An effective electron mass of 0.435 mₑ, to within 0.020 mₑ, is sought among 11 crystals of 5 elements. One candidate at a time is calculated with PBEsol in Quantum ESPRESSO. Prior to these calculations, all structures were relaxed using PBE.

Values of the band gap are available for all candidates from earlier calculations. They are set out in the following table.

| candidate | structure | band gap (eV) |
|---|---|---|
| ZrHfSiGeO8 | I-4m2 | 4.497 |
| NaLi2C3N3O3 | Cm | 4.559 |
| Na2LiC3N3O3 | Cm | 4.451 |
| BaScAlB2O7 | R3 | 4.500 |
| BaSrZrTiO6 | Pmm2 | 2.388 |
| CsKAgSbCl6 | F-43m | 1.245 |
| MgZnCd2Te3Se | Pm | 0.794 |
| Al6GaInB4As12 | P1 | 0.443 |
| BaSrSnPbO6 | P3m1 | 1.566 |
| TaNbSbAsO10 | Amm2 | 2.399 |
| K2ZrAlBO6 | R3m | 3.350 |

Among crystals of 5 elements, those with a larger band gap have mostly been found to have a larger effective electron mass as well. The choice is guided accordingly.

For K2ZrAlBO6, the first candidate, an effective electron mass of 0.506 mₑ is calculated. Too high a value calls for a smaller band gap, and TaNbSbAsO10, with 2.399 eV, is calculated next, yielding 1.055 mₑ. For TaNbSbAsO10, the rule of thumb fails, as the result departs from the target. Other factors besides the band gap must play a part, and the search proceeds. As the value lies above the target, Al6GaInB4As12 is selected, having a smaller band gap of 0.443 eV. It gives 0.117 mₑ. A straight line through the last two results puts the target at a band gap of about 1.106 eV. Of the candidates left, CsKAgSbCl6 comes nearest, at 1.245 eV. It gives 0.346 mₑ. By a straight line through the last two points, the target lies near a band gap of 1.557 eV. BaSrSnPbO6, with 1.566 eV, comes closest and gives 0.444 mₑ. The target, 0.435 mₑ, is met by this crystal, which is therefore the one sought.